A chosen band gap sought among crystals of four elements

For 8 crystals of four elements, the aim was to find one with a band gap of 1.38 eV, within 0.05 eV. The band gap was obtained one candidate at a time, with PBEsol in Quantum ESPRESSO. Earlier calculations have already provided the formation energy of every candidate. These values are listed here:

| candidate | structure | formation energy (eV/atom) |
|---|---|---|
| MnCoNi5Au | Pmmm | 0.0403 |
| HgPbSeS | P3m1 | -0.2089 |
| Al5SbAs2P2 | R3m | -0.3871 |
| MnCoPd3Pt3 | P-4m2 | -0.1254 |
| Al9CuAgIr | P4mm | -0.1501 |
| Co2W2BAs | Pmn2_1 | -0.2009 |
| MgZnAl4S8 | F-43m | -1.1552 |
| Y3Sc3InN7 | R3m | -1.6504 |

For crystals of four elements, a higher formation energy has been found in earlier results to go mostly with a smaller band gap. The choice was guided by this. The first calculation was done for MnCoPd3Pt3 and gave a band gap of 0.00 eV. Too low a result was obtained, and the next candidate, MgZnAl4S8, was picked for its lower formation energy of -1.1552 eV/atom. Its result is 2.39 eV. To bring the result down, Al5SbAs2P2 was taken next, as its formation energy of -0.3871 eV/atom is higher. It gave 0.23 eV. No crystal meeting the criteria was identified in three runs. A formation energy in the range -1.1552 eV/atom to -0.3871 eV/atom is indicated by the results and by the rule used for the search, but no candidate that has not yet been tried lies in that range. The best result, 2.39 eV, was obtained for MgZnAl4S8.